The question was which pressure gave GaCuSe2 (I-42d) a lattice parameter a of 5.44 Å, within 0.01 Å. It was answered with calculations using PBEsol in VASP 6.6.1. Runs were possible only at the following settings: 0, 2, 4 and 6 GPa.

The search began at 2 GPa, which gave 5.53 Å. The run left the value too high. As pressure usually shortens the lattice parameters, the setting was moved to 4 GPa, and the result was 5.48 Å. The last two runs, joined by a straight line, pointed to about 5.6 GPa. At 6 GPa, the closest available setting, the result was 5.44 Å. The tolerance was met at this point, and the search ended.

The runs are tabulated below in the order in which they were performed.

| pressure (GPa) | a (Å) |
|---|---|
| 2 | 5.53 |
| 4 | 5.48 |
| 6 | 5.44 |